The aim is to find the share of Ta replaced by Al that brings the lattice parameter b of Ta2O5 (Pmmn) to 13.009 Å, with a tolerance of 0.020 Å. Runs were done with r2SCAN in the unnamed plane-wave code. It should be kept in mind that calculations are possible at 0, 6.25, 12.5 and 25 % and at no other settings.

Starting at 12.5 %, the result is 12.843 Å. Because the value lies below the target and the direction is unknown after one run, a run at 6.25 % followed. It gives 12.937 Å. A linear estimate from the last two runs puts the target at about 1.5 %. The closest setting available, 0 %, was used and gives 13.006 Å. With this, the tolerance is satisfied and the search was stopped.